**A computational search of crystals that contain rhenium for a specified elastic constant C12**

Among 10 crystals that contain rhenium, the aim is an elastic constant C12 of 263.27 GPa (tolerance 10.00 GPa). Candidates are calculated one by one using PBEsol in VASP.

Below, each candidate is given with its formation energy from prior calculations.

| candidate | structure | formation energy (eV/atom) |
|---|---|---|
| V2ReW | Heusler | -0.2527 |
| NbReW2 | P4mm | -0.0856 |
| TaRe2 | I4/mmm | -0.0866 |
| ReMoO6 | P4mm | -1.8307 |
| NaReO4 | I4_1/a | -1.7849 |
| TiTaRe2 | P4mm | -0.2140 |
| Pt3Re | I4/mmm | -0.0622 |
| Cs2ReCl6 | Fm-3m | -1.3859 |
| Re2W3 | R-3m | 0.0846 |
| GaCo2Re | Heusler | 0.0712 |

Earlier results for crystals that contain rhenium show that a higher formation energy mostly goes with a higher elastic constant C12, which guides the choice of candidates. For NaReO4, the first candidate, the elastic constant C12 comes out as 11.01 GPa. Too low: the next candidate needs a higher formation energy. GaCo2Re, at 0.0712 eV/atom, yields 241.45 GPa. This is too low, so a crystal with a higher formation energy follows: Re2W3, with 0.0846 eV/atom. It gives 267.99 GPa. No further candidates need to be examined, since this crystal meets the tolerance.